Our goal here: a lattice parameter a of 6.6492 Å for MgAgAuSn (F-43m), within 0.0050 Å, by choosing the right pressure. All runs are done with PBEsol in ABINIT 10.8.3. Runs can only be done at the following settings: 0, 1.5, 3 and 4.5 GPa.

Starting at 0 GPa, we obtain 6.7218 Å. It helps to remember that pressure usually shortens the lattice parameters. Our value is too high, so 3 GPa is the next setting on the right side, and it gives 6.6493 Å. This value is close enough to the target, and we stop after two runs.